Which of the crystals that contain potassium meets the width of the top valence band requirement

Goal: pick, from 11 crystals that contain potassium, a crystal with a width of the top valence band of 1.39 eV within 0.07 eV. The width of the top valence band comes from PBEsol runs in the unnamed code, one candidate at a time.

Earlier calculations supply the volume per atom for every candidate. The table collects these values.

\begin{tabular}{lrr}
\hline
candidate & structure & volume per atom (Å³) \\
\hline
KNiF3 & cubic perovskite & 12.8 \\
K2Te & antifluorite & 44.1 \\
KTlS2 & R-3m & 24.9 \\
K3Sb & P6\_3/mmc & 41.8 \\
K2S & antifluorite & 32.9 \\
KH & NiAs type & 22.0 \\
K2Se & antifluorite & 36.7 \\
KBr & rock salt & 35.1 \\
KCl & CsCl type & 26.1 \\
KZnF3 & cubic perovskite & 13.3 \\
KI & NiAs type & 43.1 \\
\hline
\end{tabular}

For crystals that contain potassium, earlier results link a larger volume per atom to a smaller width of the top valence band in most cases, and the search follows this trend.

Starting with KI, we obtain 0.63 eV. The value undershoots, so we select K2S, whose volume per atom of 32.9 Å³ is smaller. This gives 0.23 eV. The value for K2S goes the wrong way despite its volume per atom. The rule of thumb has limits, and the search carries on. To raise the value, we pick a crystal with a smaller volume per atom, KZnF3 at 13.3 Å³. It gives 1.82 eV. A straight line through the last two results puts the target at a volume per atom of about 18.6 Å³. The closest remaining candidate is KH, at 22.0 Å³, and it gives 1.35 eV. This crystal fits the target of 1.39 eV, and the search stops here.